Task: among 12 crystals of two elements, find one with a shear modulus of 133.56 GPa ± 5.00 GPa. Candidates are calculated one by one with GFN1-xTB in tblite 0.8.0.

For reference, the volume per atom of each candidate, known from previous calculations, is tabulated here.

| candidate | volume per atom (Å³) |
|---|---|
| SiSn (P6_3/mmc) | 27.23 |
| CuBr (wurtzite) | 24.53 |
| Ge7Sn (Pmn2_1) | 25.18 |
| NbW6 (Fmmm) | 16.92 |
| GeSn (P-3m1) | 28.55 |
| Si5Sn3 (Cmm2) | 24.53 |
| Si9Sn (R3m) | 22.82 |
| GeSn4 (R-3m) | 31.83 |
| TaW6 (I4/mmm) | 16.77 |
| Ge4C (I-4m2) | 19.23 |
| GeSn9 (R3m) | 33.12 |
| InP (NiAs type) | 20.59 |

For crystals of two elements, a larger volume per atom has mostly been found together with a lower shear modulus in earlier results. The next candidate was selected on this basis.

Starting with Ge7Sn, a shear modulus of 28.26 GPa is obtained. To raise the value, TaW6 is calculated (volume per atom 16.77 Å³, smaller): 147.46 GPa. Linear estimate: volume per atom about 17.75 Å³. The closest remaining candidate is NbW6, at 16.92 Å³. Result: 134.28 GPa. The crystal sought is therefore this one. No further candidates were examined.